Finding a match for a specified change in volume per atom among gallium-doped crystals that contain oxygen

We searched among 10 gallium-doped crystals that contain oxygen for one with a change in volume per atom of 0.4 %, within 0.1 %, calculating the change in volume per atom with r2SCAN in the unnamed plane-wave code for one candidate at a time.

The table below lists the distance to the site's neighbours of each candidate, as known from earlier calculations.

| candidate | crystal structure | defect | mean distance to neighbours (Å) |
|---|---|---|---|
| HgReO3 | cubic perovskite | Ga-doped, cell of 40 atoms | 1.984 |
| SnO2 | Pbcn | Ga-doped, cell of 24 atoms | 2.003 |
| Ag2SO3 | P2_1/c | Ga-doped, cell of 48 atoms | 1.788 |
| MgZn5O6 | P3m1 | Ga-doped, cell of 36 atoms | 1.880 |
| Cd2SnO4 | Pbam | Ga-doped, cell of 28 atoms | 2.176 |
| CaCuO2 | P4/mmm | Ga-doped, cell of 32 atoms | 1.893 |
| Zn3AlInO6 | R3m | Ga-doped, cell of 44 atoms | 1.887 |
| CaGe2O5 | Pbam | Ga-doped, cell of 32 atoms | 1.916 |
| TiZnO3 | R-3 | Ga-doped, cell of 40 atoms | 2.024 |
| BaGeB2O6 | R-3 | Ga-doped, cell of 70 atoms | 1.961 |

For gallium-doped crystals that contain oxygen, a larger distance to the site's neighbours has mostly been found alongside a smaller change in volume per atom in earlier results, which informed the order in which candidates were examined.

We began with Ga-doped Cd2SnO4, for which the calculation yields -0.2 %. This is below the target, so we turned to a crystal with a smaller distance to the site's neighbours, namely Ga-doped TiZnO3 (2.024 Å), which gives -0.3 %. Contrary to the rule of thumb, the result for Ga-doped TiZnO3 moved away from the target, indicating that the distance to the site's neighbours is not the sole factor, and the search continued with the remaining candidates. As the value lies below the target, the search continued with Ga-doped CaGe2O5, which has a smaller distance to the site's neighbours of 1.916 Å and gives 1.0 %. A straight line through the last two results puts the target at a distance to the site's neighbours of about 1.966 Å. Of those left, Ga-doped BaGeB2O6 comes nearest (1.961 Å), and it gives 0.4 %. This candidate is accordingly the crystal in question, which brought the search to an end.